Task: among 9 crystals that contain sulfur, find one with a band gap of 1.60 eV, within 0.10 eV. Method: PBE. Program: GPAW. One candidate per run. The structures used here come from a relaxation with r2SCAN. That step came first.

Each candidate's mean atomic mass is already available:

| candidate | mean atomic mass (u) |
|---|---|
| Mg2SeS (P3m1) | 39.91 |
| HgPt2S3 (P-3m1) | 114.49 |
| Zr3HfSi4S4 (I4mm) | 57.73 |
| BaS (NiAs type) | 84.70 |
| Bi2Sb2Te4SeS (Cm) | 128.29 |
| Bi5Sb3S12 (Pm) | 89.74 |
| PbS (P6_3mc) | 119.63 |
| HfSn3S8 (R-3m) | 65.92 |
| Mg3Al2S6 (R3) | 29.02 |

For crystals that contain sulfur, earlier results link mean atomic mass and band gap. A higher mean atomic mass mostly comes with a smaller band gap. The choice below follows this.

The first candidate, PbS, gives 0.49 eV. The last result is too low, so the search moves to a lower mean atomic mass. BaS (84.70 u) gives 2.34 eV. A straight line through the last two results puts the target at a mean atomic mass of about 98.67 u. Of the candidates left, Bi5Sb3S12 comes nearest with 89.74 u, and it gives 1.26 eV. Search ended. Based on the results so far and the search rule, the wanted crystal should have a mean atomic mass between 84.70 u and 89.74 u. No untried candidate lies in this range. The closest result was that of Bi5Sb3S12, with 1.26 eV.